Setting the mean nearest-neighbour distance of MoSi2C3 (Imm2) through the thickness of a film with (010) faces

We search for the thickness of a film with (010) faces that brings the mean nearest-neighbour distance of MoSi2C3 (Imm2) to 1.8819 Å ± 0.0030 Å. All runs use PBE in Quantum ESPRESSO. Only the settings 4.8, 9.7, 14.5 and 19.3 Å can be used.

The search begins at 9.7 Å, which gives 1.8493 Å. This lies below the target. A second setting, 14.5 Å, is tried to find the direction. The result is 1.8707 Å. The last step went the right way but not far enough. The next run is at 19.3 Å. It gives 1.8807 Å. The target is met within the tolerance, and the search is complete.